I looked for the pressure that gives CaMgCuO3 (Imm2) a lattice parameter a of 3.1254 Å, allowing 0.0070 Å either way. The calculations use MACE-MPA-0 in MACE. The available runs cover 0, 4, 8 and 12 GPa and nothing in between.

My first calculation is at 12 GPa. It gives 2.9958 Å. At this point the value was too low, and it is known that pressure usually shortens the lattice parameters. Following that, I tried 8 GPa, which gave 3.0351 Å. A linear estimate gives about -1.2 GPa. The nearest available setting is 0 GPa, and there the value is 3.1295 Å. That is close enough, so no further runs were needed.